The maximum zone-centre phonon frequency without LO shift of HfB2 (P6/mmm) is to be brought to 669.5 cm⁻¹, within 10.0 cm⁻¹, by adjusting the strain along [0001] under uniaxial stress. Each run is a CHGNet 0.3.0 calculation in the chgnet package. Only the settings 0, +1, +2 and +3 % may be used for the runs.

Starting at +1 %, one obtains 752.5 cm⁻¹. The result lies above the target. To learn which way to go, a second calculation is made at +2 %, giving 701.3 cm⁻¹. A linear estimate from the last two results places the target near +2.6 %. The closest setting that can be used is +3 %, which yields 646.7 cm⁻¹. Settings +2 % and +3 %, which are neighbours, give results either side of 669.5 cm⁻¹, and neither lies within the tolerance, so no setting is found. The closest result is that of +3 %, namely 646.7 cm⁻¹. A straight-line estimate puts the target at about +2.6 %.

The complete sequence of runs is tabulated below.

\begin{tabular}{lr}
\hline
strain (\%) & max. phonon at Γ, no LO shift (cm⁻¹) \\
\hline
1 & 752.5 \\
2 & 701.3 \\
3 & 646.7 \\
\hline
\end{tabular}